At which biaxial strain in its plane does the maximum zone-centre phonon frequency without LO shift of WMoSe2S2 (single layer) reach 389.0 cm⁻¹, within 0.7 cm⁻¹? We answer this with GFN1-xTB calculations in tblite. In this exercise, calculations are limited to 0, +0.75, +1.5 and +2.25 %.

At 0 %, the first calculation gives 398.7 cm⁻¹.
With +0.75 %, the next run gives 394.1 cm⁻¹. This is the only direction left, because the first run used the last setting at one end of the range and its value was too high.
A linear estimate based on the last two runs points to about +1.58 %. We take the nearest available setting, +1.5 %, which gives 389.4 cm⁻¹.
That meets the target of 389.0 cm⁻¹ within the tolerance, and the search ends.

To keep track, every run mentioned above is listed here in the order in which it was made.

```
strain (%),"max. phonon at Γ, no LO shift (cm⁻¹)"
0,398.7
0.75,394.1
1.5,389.4
```